Which of the tungsten vacancies in crystals that contain selenium has the wanted defect formation energy

Which of 8 tungsten vacancies in crystals that contain selenium has a defect formation energy of 2.24 eV, within 0.10 eV? The defect formation energy is calculated for one candidate at a time with r2SCAN+rVV10 in the unnamed code. For each candidate, the maximum shift of a host atom is known from earlier calculations. The values follow.

```
candidate   crystal structure                                                    defect  max. shift of a host atom (Å)
W4Se7S                     Pm                 W vacancy (site 2 of 4), cell of 23 atoms                           0.45
WMoTe2Se2                P3m1                 W vacancy (site 1 of 2), cell of 35 atoms                           0.19
W4Te7Se                    Cm                 W vacancy (site 2 of 4), cell of 23 atoms                           0.38
NbW3Se8                 P-6m2                 W vacancy (site 2 of 2), cell of 35 atoms                           0.06
W2Mo2Te7Se                 Pm  W vacancy (next to 2 Se, 4 Te and 2 W), cell of 23 atoms                           0.60
NbWSe4                  P-6m2                               W vacancy, cell of 23 atoms                           0.11
WMoSe2S2                 P3m1                 W vacancy (next to 6 S), cell of 35 atoms                           0.33
WSe2                 P6_3/mmc                               W vacancy, cell of 23 atoms                           0.12
```

The choice is guided by earlier results for tungsten vacancies in crystals that contain selenium. In these, a larger maximum shift of a host atom mostly comes with a lower defect formation energy.

First candidate: the W vacancy in W4Se7S, with a defect formation energy of 4.98 eV. This is too high. A crystal with a larger maximum shift of a host atom is next: the W vacancy in W2Mo2Te7Se, with 0.60 Å. It gives 2.24 eV. This crystal is the one sought. The search ends.